Screening crystals of space group P3 for a target maximum zone-centre phonon frequency without LO shift

This memo tracks a search over 11 crystals of space group P3. Target maximum zone-centre phonon frequency without LO shift: 742 cm⁻¹, within 30 cm⁻¹. Runs use MACE-MPA-0 in MACE 0.3.16, one crystal at a time.

Known mean atomic mass for all candidates:

```
candidate	mean atomic mass (u)
Si2GeSnSe8	73.27
Tl2SnBiAsS6	91.25
K4NbSbO6	38.92
Si2GeSnTe8	105.69
Ta2WN3	97.96
SrLi2MgAsPO8	25.69
CaLi2MgAsPO8	22.30
Ta2RuN3	84.17
Ba2Al3FeO8	38.53
Si2GeSnO8	31.29
Li2MgPbAsPO8	34.23
```

In earlier results for crystals of space group P3, mean atomic mass and maximum zone-centre phonon frequency without LO shift mostly move in opposite directions. A higher mean atomic mass points to a lower maximum zone-centre phonon frequency without LO shift. The next candidate is picked on that basis.

1. The first run is on Si2GeSnSe8. It gives 341 cm⁻¹.
2. The value falls short. A crystal with a lower mean atomic mass should help. Si2GeSnO8, at 31.29 u, gives 1115 cm⁻¹.
3. Too high, so we look for a higher mean atomic mass. K4NbSbO6 has 38.92 u. It gives 753 cm⁻¹.

This is the crystal in question, and the search is done.